### Target lattice parameter c of Al7NiPt2Ru4 (P4mm) and the corresponding pressure

Calculations with PBEsol in VASP were used to find the pressure at which Al7NiPt2Ru4 (P4mm) attains a lattice parameter c of 20.19 Å, within 0.02 Å. No settings other than 0, 4, 8 and 12 GPa can be used in the calculations.

The calculation at 0 GPa, the first of the series, gave 20.40 Å.

Because pressure usually shortens the lattice parameters, a value that is too high indicates on which side the next setting should lie. Accordingly, 4 GPa was tried, with a result of 20.29 Å.

By a linear estimate, the target is reached at about 7.6 GPa. The run at the nearest setting, 8 GPa, yielded 20.18 Å.

With this, the target was reached to within the tolerance after three runs in total.

All runs are summarized below in chronological order.

| pressure (GPa) | c (Å) |
|---|---|
| 0 | 20.40 |
| 4 | 20.29 |
| 8 | 20.18 |